Search among films that contain arsenic for a target ionisation energy

The aim is to identify which of 13 films that contain arsenic has an ionisation energy of 4.912 eV within 0.020 eV. Candidates are calculated one after another with PBE in GPAW 26.7.0.

Values of mean nearest-neighbour distance from earlier calculations are given for each candidate in the following table.

```
candidate	crystal structure	film	mean nearest-neighbour distance (Å)
GaBAs2(11-20)	P3m1	3.7 Å	2.155
Ga4InAs5(100)	Imm2	8.3 Å	2.498
AlGa2AsP2(11-20)	P3m1	7.8 Å	2.386
AlAs(110)	zinc blende	22.3 Å	2.473
AlIn2As3(100)	I-4m2	6.4 Å	2.578
MgSiAs2(110)	I-42d	10.5 Å	2.414
InAs(110)	zinc blende	6.5 Å	2.664
GaInSbAs(11-20)	P3m1	6.5 Å	2.600
AlGa2SbAs2(010)	Cm	4.2 Å	2.473
CuAsS(010)	Pnma	5.7 Å	2.222
Al4GaAs5(100)	Imm2	8.1 Å	2.462
Rb6AsP(11-20)	P-6m2	6.1 Å	3.464
AlGaSbAs(11-20)	P3m1	8.5 Å	2.519
```

In earlier results for films that contain arsenic, the ionisation energy is mostly lower when the mean nearest-neighbour distance is larger. The selection of candidates is based on this.

A first calculation is made for Al4GaAs5(100), yielding 5.286 eV. A larger mean nearest-neighbour distance is sought in the next candidate because the last result lies above the target. This leads to GaInSbAs(11-20), with 2.600 Å, which gives 4.921 eV. The target is thereby met within the tolerance, and this crystal is taken as the one looked for.